The task is to find the biaxial strain in the (001) plane that brings the mean nearest-neighbour distance of AlAgSeS (I2_12_12_1) to 2.346 Å, within 0.001 Å. Each run uses PBEsol in VASP. Only the settings -3, -2, -1 and 0 % are available for this search.

The first run, at 0 %, gives 2.361 Å. The current value is too high. It is known that stretching a crystal usually moves its atoms apart. This points the search to -2 %, and the run there gives 2.351 Å.

A straight line through the last two runs reaches the target at about -3.0 %. The nearest available setting is -3 %, and it gives 2.346 Å. With this result inside the tolerance, the search concludes after three runs.